The objective is a volume per atom of 12.356 Å³ for Cr2Al (I4/mmm), to within 0.010 Å³, by adjusting the strain along [100] under uniaxial stress. Each run is a PET-MAD-S 1.6 calculation in UPET. Calculations are available only at the following settings: -2, -1, 0, +1 and +2 %.

The search begins at -2 %, which gives 12.251 Å³. At this stage the result is too low. It is known that stretching a crystal usually gives it more volume. The search therefore moves to 0 %, where the value is 12.360 Å³.

This meets the tolerance, and the search is complete after two runs. An interpolation between the runs places the exact value of 12.356 Å³ at approximately -0.07 %.